The task was to identify which of 9 crystals of three elements has a refractive index of 2.378 within 0.030. The refractive index was computed successively for individual candidates with PBE+D3(BJ) in the unnamed code.

The following table gives the minimum direct gap of the candidates, taken from earlier calculations.

| candidate | structure | minimum direct gap (eV) |
|---|---|---|
| SiSnS4 | P-4m2 | 1.5 |
| Au2BrCl | I4_1md | 1.6 |
| Sc2H3Br3 | R32 | 2.1 |
| Sc2Br3F3 | R3 | 3.2 |
| AgBiO2 | R-3m | 2.0 |
| CaCdBr4 | P2/m | 3.0 |
| CaPb3I8 | P-3m1 | 2.8 |
| BeIBr | Ima2 | 4.5 |
| LiHO | P4/nmm | 4.4 |

Earlier results for crystals of three elements show that those with a larger minimum direct gap mostly have a lower refractive index. This trend was used to guide the choice among the candidates. For Sc2H3Br3, the first candidate, the calculation yields 2.536. With the value above the target, the search moved to CaPb3I8, a crystal with a larger minimum direct gap (2.8 eV), which gives 2.357. This agrees with the target of 2.378 within the tolerance, so this crystal is the one sought, identified after two runs.